There are 9 crystals of space group R3 to choose from, and the aim is a Sommerfeld coefficient of 1.50 mJ/(K²·mol of atoms), within 0.03 mJ/(K²·mol of atoms). Each candidate's Sommerfeld coefficient is computed separately at the PBEsol+DMFT level in w2dynamics. Before these calculations, the structures were relaxed using r2SCAN. DMFT describes the paramagnet at 600 K.

For each candidate the maximum instantaneous d-shell moment has been computed before, and the results are set out here.

\begin{tabular}{lr}
\hline
candidate & max. instantaneous moment of a d shell (μB) \\
\hline
TaWMoN3 & 1.68 \\
Co3NiSi3Ge & 1.33 \\
Co3IrSi3Ge & 1.33 \\
TaWMoP3 & 1.73 \\
PdPt3Te5Se3 & 0.80 \\
Co3IrSi4 & 1.32 \\
TaWMoAs3 & 1.77 \\
Co3PdSi3Ge & 1.34 \\
Co3PtSi4 & 1.32 \\
\hline
\end{tabular}

Among crystals of space group R3, a larger maximum instantaneous d-shell moment has generally gone together with a larger Sommerfeld coefficient in earlier results. The search makes use of this. First in line is TaWMoP3, with a calculated Sommerfeld coefficient of 1.21 mJ/(K²·mol of atoms). The value lies below the target, and TaWMoAs3, whose maximum instantaneous d-shell moment of 1.77 μB is larger, is tried next. The result is 1.49 mJ/(K²·mol of atoms). The result agrees with the target of 1.50 mJ/(K²·mol of atoms) to within the tolerance, so this crystal is the one required.